# Selecting from crystals that contain lanthanum by density of states near the Fermi level

The question is this. Which of 11 crystals that contain lanthanum has a density of states near the Fermi level of 0.68 states/eV per atom, within 0.02 states/eV per atom? The density of states near the Fermi level is calculated for one candidate at a time, with PBE in VASP. We begin with known results. Earlier calculations provide the mean nearest-neighbour distance of each candidate, as listed below.

| candidate | structure | mean nearest-neighbour distance (Å) |
|---|---|---|
| La2Co3 | Cmce | 2.62 |
| La2CoNiTe6 | R-3 | 2.78 |
| La2CuSnO6 | R-3 | 2.14 |
| La3Tl | Cu3Au type | 3.59 |
| LaSnPb2 | P4/mmm | 3.48 |
| LaGaGe | I-4m2 | 2.74 |
| LaPd2Ge2 | I4/mmm | 2.71 |
| LaRh3B | Pm-3m | 2.32 |
| LaCrAsO | P4/nmm | 2.42 |
| LaYTi2O6 | P4/mmm | 2.11 |
| La2FeCoSi2 | P-4m2 | 2.57 |

The choice is guided by a trend. For crystals that contain lanthanum, those with a larger mean nearest-neighbour distance mostly show a higher density of states near the Fermi level.

The starting candidate is LaCrAsO. The value obtained is 0.34 states/eV per atom.

Too low. We move to a larger mean nearest-neighbour distance and select La2CoNiTe6, with 2.78 Å. There the value is 0.61 states/eV per atom.

The result lies below the target. We therefore turn to a crystal with a larger mean nearest-neighbour distance: LaSnPb2, at 3.48 Å. Its value is 0.68 states/eV per atom.

This crystal meets the requirement, and the search ends.